Screening crystals of three elements by maximum zone-centre phonon frequency without LO shift

Among 11 crystals of three elements, we look for a maximum zone-centre phonon frequency without LO shift of 626.3 cm⁻¹ with a tolerance of 20.0 cm⁻¹. The maximum zone-centre phonon frequency without LO shift of each candidate is calculated with PBE in VASP 6.6.1, one at a time.

From earlier calculations, the mean nearest-neighbour distance of every candidate is already known:

| candidate | structure | mean nearest-neighbour distance (Å) |
|---|---|---|
| Zn5TeC2 | P-62m | 2.12 |
| LiSc2Pt | Heusler | 2.86 |
| YSc2N3 | I4/mmm | 2.23 |
| SiSb2O7 | P6_3/m | 1.83 |
| Si2As2O | Cmc2_1 | 1.96 |
| CaV2O6 | C2/m | 1.79 |
| TiVGe2 | Pmm2 | 2.66 |
| Al3BiO6 | R3 | 1.94 |
| Hf5C2N3 | R-3m | 2.28 |
| LiAlO2 | P3m1 | 1.78 |
| MgGeN2 | Pna2_1 | 1.93 |

The choice is guided by earlier results for crystals of three elements. In these, the crystals with a larger mean nearest-neighbour distance mostly have a lower maximum zone-centre phonon frequency without LO shift. First, Al3BiO6 is calculated. The result is a maximum zone-centre phonon frequency without LO shift of 713.7 cm⁻¹. Too high. Following the rule of thumb, we pick Si2As2O, with a larger mean nearest-neighbour distance of 1.96 Å. The result is 836.0 cm⁻¹. Here the rule of thumb fails. The result for Si2As2O moved away from the target, so the mean nearest-neighbour distance is not the whole story. We keep searching. To lower the result, we choose a larger mean nearest-neighbour distance. The candidate Hf5C2N3 (2.28 Å) gives 622.3 cm⁻¹. This result is within the tolerance, so this is the crystal being sought.